Among 9 crystals of space group P3m1, one with a minimum direct gap of 2.544 eV within 0.060 eV is sought. Candidates are calculated one after another using LDA in Elk. All structures had been relaxed with PBEsol prior to the calculations reported here.

For each candidate, the mean atomic mass is available in advance:

```
candidate   mean atomic mass (u)
InBSbP                        70
MgCd2Te2Se                    97
Al2GaP3                       36
Mg3HgSe2S2                    62
Al2GaSb3                      81
ScInN2                        47
Si3SnC4                       31
Ga3As2P                       65
Al2GaAs3                      58
```

The choice of candidates rests on a trend seen in earlier results for crystals of space group P3m1, where a higher mean atomic mass mostly comes with a smaller minimum direct gap. Mg3HgSe2S2 is taken first and gives 0.969 eV. This is too low, so a crystal with a lower mean atomic mass is taken next: Si3SnC4, whose mean atomic mass is 31 u. It gives 2.570 eV. The result matches the target of 2.544 eV within the tolerance, so this is the crystal that was looked for.